# Picking a candidate from zinc vacancies with a given defect formation energy

To find which of 9 zinc vacancies has a defect formation energy of 3.39 eV within 0.09 eV, I calculated the defect formation energy for one candidate at a time with PET-MAD-S 1.6+D3(BJ) in UPET. Previous calculations have already provided the outward shift of the neighbours of all candidates, as shown here:

\begin{tabular}{lrrr}
\hline
candidate & crystal structure & defect & mean outward shift of neighbours (Å) \\
\hline
ZnHgSeS & P3m1 & Zn vacancy (next to 3 S and 1 Se), cell of 31 atoms & -0.03 \\
NaScZn4As4 & P2/m & Zn vacancy (7-fold site), cell of 29 atoms & -0.11 \\
MgZn6Te7 & R3m & Zn vacancy (site 5 of 6), cell of 41 atoms & -0.15 \\
ZnCd2HgS4 & P3m1 & Zn vacancy, cell of 31 atoms & -0.03 \\
ZnTe & Imm2 & Zn vacancy, −3\% biaxial strain in the (110) plane, cell of 31 atoms & -0.20 \\
ZnCdTe2 & Cm & Zn vacancy (site 1 of 2), cell of 31 atoms & -0.17 \\
Zn6SeS5 & P3m1 & Zn vacancy (site 6 of 6), cell of 35 atoms & -0.05 \\
Zn2BeTeS2 & Imm2 & Zn vacancy (next to 4 S), cell of 29 atoms & -0.06 \\
Zn2SiGeAs4 & I-4 & Zn vacancy (site 1 of 2), cell of 39 atoms & -0.23 \\
\hline
\end{tabular}

For zinc vacancies, previous results suggest that the outward shift of the neighbours and the defect formation energy tend to rise together. So a candidate with a larger outward shift of the neighbours is likely to have a higher defect formation energy as well.

The first candidate is the Zn vacancy in ZnCdTe2, and its defect formation energy comes out at 2.35 eV. Too low. A larger outward shift of the neighbours should help, so the Zn vacancy in NaScZn4As4 is next, with an outward shift of the neighbours of -0.11 Å, and it gives 1.79 eV. The result for the Zn vacancy in NaScZn4As4 moved away from the target. The outward shift of the neighbours is a guide here, not the whole story. To bring the value up, the next candidate needs a larger outward shift of the neighbours. That is the Zn vacancy in ZnHgSeS, with -0.03 Å, which gives 3.37 eV. So this crystal is the one, found after three runs.